## Using the pressure to bring the lattice parameter a of Ga2BAs3 (P3m1) to a chosen value

The question was at which pressure the lattice parameter a of Ga2BAs3 (P3m1) would reach 3.7886 Å, within 0.0010 Å, and we answered it with SevenNet-0 calculations in SevenNet. Only the settings 0, 0.5, 1 and 1.5 GPa are admissible for the calculations.

We opened with a run at 0 GPa. It returned 3.7981 Å.

Since pressure usually shortens the lattice parameters, and our value was too high, we went to 0.5 GPa next. It came out at 3.7885 Å.

This result was close enough to the target of 3.7886 Å, and the search ended after two runs.